At which pressure does Sr2ZrNbO6 (P4/mmm) have a lattice parameter a of 4.15 Å? A deviation of up to 0.01 Å is accepted. The search uses SevenNet-0 calculations run in SevenNet 0.13.0. Runs are possible only at the following settings: 0, 2, 4 and 8 GPa.

Run 1: 4 GPa. Result: 4.11 Å.

The current value is too low. It is known that pressure usually shortens the lattice parameters. The next setting is chosen on that basis. The run uses 0 GPa. It gives 4.15 Å.

The target of 4.15 Å is met within the tolerance. The search stops here.